The task is to find a share of Ge replaced by Si for Ge3SnO8 (P2). At that share of Ge replaced by Si, the static permittivity should be 14.47, within 0.04. Calculations with PBEsol in VASP 6.6.1 answer this. The settings at which a calculation may be performed are restricted to 0, 33.3, 66.7 and 100 %.

At 0 %, the first run yields 14.73. The first run used a setting at one end of the range. Its result was too high. Only settings on one side remain. The next run uses 66.7 %. It gives 14.36. A linear estimate puts the target near 47 %. The nearest setting available is 33.3 %. There the result is 14.46. This result is within the tolerance. In total the search used three runs.